Target: an entropy at 298 K of 9.93 J/(K·mol of atoms) for TiB2 (P6/mmm), within 0.10 J/(K·mol of atoms). The setting to vary is the share of Ti replaced by Al. All runs use PBEsol in VASP. Only 0, 33.3, 66.7 and 100 % can be used. Other settings are not available for runs.

First run: at 66.7 %, the value is 11.47 J/(K·mol of atoms).

Too high so far. To find the direction, the next run is at 33.3 %. The result is 9.98 J/(K·mol of atoms).

The result meets the target of 9.93 J/(K·mol of atoms) within the tolerance. The search stops after two runs.